For SiC (P6_3mc), we look for the pressure that brings the electronic permittivity to 7.119, allowing a tolerance of 0.004. Each run is a calculation with PBEsol in VASP. It is worth stating the constraint explicitly: the only settings available for runs are 0, 3, 6 and 9 GPa.

At 0 GPa, the starting point, the result is 7.209. With the first run at one end of the range and its value too high, there is only one direction left to search. 6 GPa comes next and yields 7.147. Treating the last two runs as lying on a straight line, the target falls at about 8.7 GPa. At 9 GPa, the nearest available setting, we find 7.120. This is within the tolerance, and the search is complete after three runs.